# The formation energy of crystals of space group P4/mmm: locating a target value

The task is to find, among 11 crystals of space group P4/mmm, a crystal whose formation energy is -1.633 eV/atom. A deviation of 0.100 eV/atom is allowed. The calculations use PBEsol in VASP 6.6.1, one crystal after another.

Each candidate's mean nearest-neighbour distance is known from earlier calculations and is shown in the table.

```
candidate,mean nearest-neighbour distance (Å)
LaAl2FeO6,1.98
TiTa2Mo3,2.75
NaLaTa2O6,2.15
LuPb2AsSe6,2.70
K2LiInCl6,2.63
InAg6Pb,2.93
CoAuSn4,2.72
Na2HfVO4,2.11
ScTaPd6,2.74
Cd4Se3S,2.75
NbZn,2.80
```

Earlier results for crystals of space group P4/mmm show that those with a larger mean nearest-neighbour distance mostly have a higher formation energy. We use this to choose the next candidate. We start with InAg6Pb. The result is 0.015 eV/atom. The result lies above the target. So we turn to K2LiInCl6, which has a smaller mean nearest-neighbour distance of 2.63 Å. Its value is -1.593 eV/atom. The search ends here, since this crystal is the one we looked for.